## Memo: biaxial strain in the (111) plane needed to reach a target in-plane stress for Y2Ti2O7 (Fd-3m)

To find the biaxial strain in the (111) plane that brings the in-plane stress of Y2Ti2O7 (Fd-3m) to −2.58 GPa (within 0.60 GPa), a series of PBEsol calculations was run in the unnamed plane-wave code. Runs are available only at -1.6, -0.8, +0.8 and +1.6 %.

The first run, at +0.8 %, gives 2.81 GPa. The value so far is too high. Since more stretching needs more tensile stress, the next run moves to −0.8 %, which gives −2.99 GPa. This lies within tolerance of the target of −2.58 GPa, and the search ends after two runs. Between the runs, interpolation puts exactly −2.58 GPa at about −0.687 %.